This search seeks the biaxial strain in the (0001) plane for which CoPtO2 (R-3m) has a density of 11.24 g/cm³, with a tolerance of 0.04 g/cm³. Each run is a PBEsol calculation performed in VASP. Within this study, a crystal can be evaluated at 0, +1.5, +3 and +4.5 % only.

The initial setting is 0 %. This gives 11.77 g/cm³.

The result up to this point is too high. Given that stretching a crystal usually lowers its density, the setting +3 % is examined next. It gives 11.26 g/cm³.

This value satisfies the tolerance, and the search therefore ends.